The aim is to identify, among 11 crystals that contain indium, a crystal with a minimum direct gap of 1.167 eV within 0.080 eV, calculating the minimum direct gap of one candidate after another with r2SCAN in the unnamed plane-wave code. Earlier calculations have already provided the mean nearest-neighbour distance of every candidate, summarised in the table that follows.

\begin{tabular}{lr}
\hline
candidate & mean nearest-neighbour distance (Å) \\
\hline
InAg2BS4 (I-4) & 2.17 \\
GaInSiGeO7 (P1) & 1.74 \\
In2O3 (Pbcn) & 2.14 \\
ScIn3N4 (P-43m) & 2.13 \\
Al2GaInBN5 (R3m) & 1.82 \\
YSc2In2N5 (C2/m) & 2.27 \\
ScInO3 (Cm) & 2.06 \\
AlIn2As2P (Cm) & 2.46 \\
AlIn4P5 (R3m) & 2.49 \\
AlIn2SbP2 (P3m1) & 2.51 \\
AlGaInN3 (P3m1) & 1.95 \\
\hline
\end{tabular}

The choice is guided by earlier results for crystals that contain indium, in which the minimum direct gap mostly falls as the mean nearest-neighbour distance rises.

Starting with Al2GaInBN5, the calculation gives 1.474 eV.

To bring the result down, a crystal with a larger mean nearest-neighbour distance is needed, and AlGaInN3, with a mean nearest-neighbour distance of 1.95 Å, gives 1.221 eV.

The result lies within the allowed deviation from the target, and this crystal ends the search.